For YSc4N5 (Immm), the share of Sc replaced by Al is sought at which the lattice parameter b equals 4.616 Å to within 0.004 Å. The lattice parameter b is calculated with PBE using VASP. Calculations could be carried out only at the following settings: 0, 25, 50, 75 and 100 %.

Starting at 50 %, the calculation yielded 4.560 Å. As the value is too low and the direction is not yet known, a second point was calculated at 100 %. The result was 4.433 Å.

According to a linear estimate based on the last two runs, the target lies at about 28 %. The nearest possible setting is 25 %, and it gave 4.606 Å. The direction was correct but the step too small. Continuing to 0 % gave 4.616 Å. The result at 0 %, 4.616 Å, falls within the tolerance. The target of 4.616 Å was thus met after four runs.